# Finding the biaxial strain in its plane that gives Nb2TeSe3 (single layer) the wanted mean nearest-neighbour distance

Here we search for the biaxial strain in its plane that gives Nb2TeSe3 (single layer) a mean nearest-neighbour distance of 2.6589 Å, within 0.0020 Å. Each run is a calculation with PBE in VASP 6.6.1. For this question, the runs are limited to 0, +1, +2 and +3 %. Other settings cannot be computed here.

The first run, at 0 %, gives 2.6416 Å.

The value so far is too low. Since stretching a crystal usually moves its atoms apart, the next run uses +2 %, and it gives 2.6560 Å.

The last step went the right way but not far enough, so we go further, to +3 %. This gives 2.6639 Å.

No setting hits the target of 2.6589 Å. It falls between the results for +2 % and +3 %, which sit next to each other, yet both miss by more than the tolerance. The nearest result comes from +2 %: 2.6560 Å. Drawing a straight line between the two gives an estimate of about +2.4 %.